The biaxial strain in the (001) plane at which the density of Ni3PtSi2Ge2 (Pm) equals 8.69 g/cm³, to within 0.01 g/cm³, is found by calculations in SevenNet 0.13.0 with SevenNet-l3i5. The calculations are restricted to the settings -0.75, 0, +0.75 and +1.5 %.

First run: 0 %, result 8.65 g/cm³. The current result is too low. It is known that stretching a crystal usually lowers its density. The search therefore moves to −0.75 %, which yields 8.69 g/cm³. With 8.69 g/cm³ at −0.75 %, the condition is fulfilled after two runs.